### Finding the biaxial strain in the (0001) plane at which ScFeBi2O6 (R3) attains a chosen minimum optical phonon frequency

I sought the biaxial strain in the (0001) plane at which the minimum optical phonon frequency of ScFeBi2O6 (R3) reaches 78.66 cm⁻¹ within 0.50 cm⁻¹, using PET-OMat-S calculations in UPET 0.3.1. Calculations can be carried out only at the following settings: 0, +0.75, +1.5 and +2.25 %.

The initial calculation at 0 % resulted in 81.74 cm⁻¹. Starting from an extreme setting gave a value that was too high. With every remaining setting on one side, +0.75 % was tried next, and the result was 78.38 cm⁻¹. This lies within the tolerance around the target of 78.66 cm⁻¹, so I ended the search after two runs. Between the computed settings, 78.66 cm⁻¹ would be reached exactly at approximately +0.687 %.